Here we search for one setting. What biaxial strain in the (001) plane brings the volume per atom of Ni2Cu3 (C2/m) to 10.72 Å³? We accept any result within 0.02 Å³. The runs use UPET with PET-OMAD-S. The answer must come from the settings we can actually run. Those are -4.5, -3, -1.5 and 0 %, and only those.

We start at -4.5 %. The result is 10.45 Å³.

We are too low at the moment. Recall that stretching a crystal usually gives it more volume. This points us to -3 %, which gives 10.58 Å³.

A linear estimate from the last two runs puts the target near -1.4 %. We take the closest setting we have, -1.5 %. The result is 10.72 Å³.

That meets the tolerance. No further runs are needed.